Tuning the density of TaNb2N3 (P-6m2) by biaxial strain in the (0001) plane

This search concerned the biaxial strain in the (0001) plane needed for TaNb2N3 (P-6m2) to reach a density of 10.537 g/cm³, within 0.020 g/cm³. The density was calculated with PBEsol, using GPAW. Only the settings 0, +0.75, +1.5 and +2.25 % were available for the runs.

The search began at 0 %, which gave 10.656 g/cm³. Because stretching a crystal usually lowers its density, and the value obtained so far was too high, the appropriate next setting was +1.5 %. It gave 10.399 g/cm³. A straight line through the last two runs reached the target at about +0.69 %. The nearest available setting was +0.75 %, which gave 10.528 g/cm³. The search was therefore finished, having reached 10.537 g/cm³ within the tolerance.